The task is to pick from 13 crystals that contain germanium one whose volume per atom is 12.49 Å³, to within 0.80 Å³. I run r2SCAN calculations in GPAW for one candidate after another.

Known in advance is the mean atomic mass of each candidate, as follows.

```
candidate     structure  mean atomic mass (u)
Zn2SiGeP4            Pc                  44.4
W3Si4Ge2           C2/m                  89.9
Si3Ge2SnC2         Amm2                  46.5
SiGe         I2_12_12_1                  50.4
Si2GeO6              C2                  25.0
Si3Ge              P2/m                  39.2
Si8GeSnC6            Pm                  30.5
Nb2Ge3Pb4C3        P3m1                 105.7
Si5Ge3               Pm                  44.8
Li2MgGeSe4        I-42m                  53.3
Ge3Sn2Pb3          P3m1                 134.6
Ge2SeS             R-3m                  64.1
Cs2GeSnCl6           Pm                  67.0
```

In earlier results for crystals that contain germanium, the volume per atom is mostly larger when the mean atomic mass is higher. This tells me which candidate to try.

I begin with Li2MgGeSe4 and get a volume per atom of 24.14 Å³. The value is too high, so the next candidate is Si8GeSnC6, with a lower mean atomic mass of 30.5 u. It yields 12.82 Å³. This is the crystal I was looking for, found after two runs.